# Formation energy of crystals that contain nickel and selection of a candidate

The aim is to identify which of 12 crystals that contain nickel has a formation energy of -0.57 eV/atom, within 0.07 eV/atom. The formation energy is calculated for one candidate at a time with PBEsol in GPAW.

The mean atomic mass of each candidate is already known and is listed below.

<table>
<tr><th>candidate</th><th>mean atomic mass (u)</th></tr>
<tr><td>NiPd2IrGe2 (P-6m2)</td><td>102</td></tr>
<tr><td>YZnNi4 (Cmmm)</td><td>65</td></tr>
<tr><td>NiPd (P4/mmm)</td><td>83</td></tr>
<tr><td>ZnAl4Ni (I422)</td><td>39</td></tr>
<tr><td>Fe8Ni3Pt (P-3m1)</td><td>68</td></tr>
<tr><td>TiNi2SnO6 (R3)</td><td>38</td></tr>
<tr><td>BaSrNiSbO6 (F-43m)</td><td>50</td></tr>
<tr><td>NbNi2PtSi4 (Pm)</td><td>65</td></tr>
<tr><td>In5Ni3Sn3Sb (Amm2)</td><td>102</td></tr>
<tr><td>CoNiCuPt (Pmmm)</td><td>94</td></tr>
<tr><td>In2Ni3Bi2 (C2/m)</td><td>118</td></tr>
<tr><td>Al6Co2Ni2CuPt (Pmm2)</td><td>55</td></tr>
</table>

In earlier results for crystals that contain nickel, the mean atomic mass and the formation energy mostly rise together: a higher mean atomic mass goes with a higher formation energy. This trend is used in selecting the next candidate.

A first calculation for NiPd2IrGe2 gave a formation energy of -0.31 eV/atom. To bring the value down, the search moved to a lower mean atomic mass: CoNiCuPt, with 94 u, gave 0.02 eV/atom. The result for CoNiCuPt moved away from the target, contrary to the rule of thumb, so the mean atomic mass is evidently not the only factor. The search continues. Since the value was above the target, YZnNi4 was tried next, with a lower mean atomic mass of 65 u. The result was -0.39 eV/atom. Joining the last two results by a straight line, the target corresponds to a mean atomic mass of approximately 52 u. The calculation for BaSrNiSbO6, the nearest remaining candidate at 50 u, gave -1.93 eV/atom. To bring the value up, the next pick had a higher mean atomic mass. It was Al6Co2Ni2CuPt, whose mean atomic mass was 55 u, and the result was -0.60 eV/atom. With this result inside the tolerance, the search among the crystals was concluded after five runs.